**Point defects in crystals that contain tantalum: search by substitution energy**

Target: substitution energy = 1.58 eV ± 0.30 eV. Candidates: 12 point defects in crystals that contain tantalum. Method: PBEsol in the unnamed code, one candidate per run. Earlier calculations give the following values of change in volume per atom for the candidates.

```
candidate,crystal structure,defect,change in volume (%)
TaAgS3,Cmcm,"Mo-doped, cell of 30 atoms",-0.80
Ta2NbWMo2,Cmm2,"Sn-doped, cell of 24 atoms",0.84
Hf3Ta3BC5,Cm,"N-doped, cell of 36 atoms",-0.23
Ba2LaTaO6,R-3,"Se-doped, cell of 30 atoms",4.27
TaNbC2,Pmma,"Pb-doped, cell of 32 atoms",2.12
TaBiO4,P-1,"Ge-doped, cell of 24 atoms",-0.58
TaWMo,I4mm,"Ti-doped, cell of 27 atoms",-0.50
Ta4Ru3W,I4/mmm,"Zr-doped, cell of 32 atoms",0.49
HfTaCN,Cm,"Bi-doped, cell of 24 atoms",3.29
TaNbMo4P6,Cm,"As-doped, cell of 24 atoms",0.94
TaCu3Te4,P-43m,"P-doped, cell of 32 atoms",-1.44
K3Ta2NbO9,P4/mmm,"Cl-doped, cell of 60 atoms",1.90
```

In earlier results for point defects in crystals that contain tantalum, the substitution energy mostly rises with the change in volume per atom: a larger change in volume per atom goes with a higher substitution energy. The candidates are chosen accordingly.

1. Starting with P-doped TaCu3Te4, the calculated substitution energy is 0.78 eV.
2. Too low. Next: Mo-doped TaAgS3, with a larger change in volume per atom (-0.80 %). Result: 1.75 eV.

This is the crystal sought. The search is complete after two runs.